# Finding the pressure that gives AlCo (CsCl type) the wanted product of resistivity and mean free path

The question here is at which pressure the product of resistivity and mean free path of AlCo (CsCl type) reaches 16.48 ×10⁻¹⁶ Ω m², within 0.03 ×10⁻¹⁶ Ω m². Calculations with PBEsol in the unnamed plane-wave code are used to answer it. Calculations can be run only at the following settings: 0, 5, 10 and 15 GPa.

The search begins at 0 GPa. The result is 17.16 ×10⁻¹⁶ Ω m². The starting setting sat at the edge of what is available, and the value it produced is too high. That leaves only settings on one side. Running 10 GPa next gives 16.69 ×10⁻¹⁶ Ω m².

The straight line through the last two points crosses the target at about 14.5 GPa. Running at 15 GPa, the closest available setting, gives 16.49 ×10⁻¹⁶ Ω m². This meets the tolerance, and no further runs are needed.